### In search of the right shear strain between [11-20] and [0001]: the minimum direct gap of HfSe2 (CdI2 type)

The aim here is to find the shear strain between [11-20] and [0001] at which HfSe2 (CdI2 type) attains a minimum direct gap of 2.02 eV, to within 0.01 eV. The answer comes from calculations with G0W0@PBE, run in ABINIT. All structures entered the calculations already relaxed, the relaxation having been done with PBE+D3(BJ). Within this study, a crystal can be computed at 0, +1.5, +3 and +4.5 % only.

At 0 %, the starting point, the calculation returns 2.14 eV. Since the first run already used an extreme setting and its result came out too high, there was no choice about the direction of the next step. That step was +3 %, with a result of 2.06 eV. Drawing a straight line through the last two points places the target near +4.5 %. The run is made at +4.5 %, the nearest possible setting, and returns 2.02 eV. This meets the target within the tolerance, and three runs were needed in all.